### Strain along [010] under uniaxial stress required for a target volume per atom in Hg5Se2S3 (Cm)

For Hg5Se2S3 (Cm), the strain along [010] under uniaxial stress that gives a volume per atom of 26.81 Å³ within 0.01 Å³ is determined with PET-OMAD-S, using UPET 0.3.1. Runs are restricted to 0, +0.8, +1.6 and +2.4 %.

The search is started at +1.6 %, where 26.76 Å³ is obtained. The value obtained so far is too low. Since stretching a crystal usually gives it more volume, +2.4 % was run next, and 26.80 Å³ was obtained. The tolerance is met, and the search is concluded after two runs.